Exercise: search 12 crystals with the zinc-blende structure for a band gap of 1.451 eV. The tolerance is 0.100 eV. We calculate one candidate at a time with PBEsol+D3(BJ) in Quantum ESPRESSO 7.5. Earlier calculations provide one number per candidate, the mean nearest-neighbour distance. The table shows them.

```
candidate  mean nearest-neighbour distance (Å)
InN                                       2.14
CuI                                       2.54
BP                                        1.94
CdS                                       2.50
AlN                                       1.89
InP                                       2.52
BN                                        1.56
SiC                                       1.88
AlP                                       2.35
GaP                                       2.34
CuBr                                      2.39
GaN                                       1.94
```

Earlier results for crystals with the zinc-blende structure show a trend. Those with a larger mean nearest-neighbour distance mostly have a smaller band gap. We use this to guide the choice.

1. A first calculation for BN yields a band gap of 4.304 eV.
2. That value is too high. A larger mean nearest-neighbour distance should help, so we try AlP (2.35 Å). The result is 1.403 eV.

The tolerance is met. We have found the crystal after two runs.